Searching over the thickness of a film with (001) faces for a target band gap in AlAs (Pa-3)

We look for the thickness of a film with (001) faces that brings the band gap of AlAs (Pa-3) to 1.520 eV, with a tolerance of 0.030 eV, using r2SCAN calculations in GPAW 26.7.0. Calculations can only be run at the following settings: 3.5, 7, 10.4 and 13.9 Å.

We start at 10.4 Å, which gives 1.652 eV. The value is too high. A second run, at 7 Å, is needed to see which direction helps, and it gives 2.045 eV. That moved the value away from the target. We therefore try the other side, at 13.9 Å, and obtain 1.507 eV. As this falls within the tolerance, we stop the search, having made three runs in total.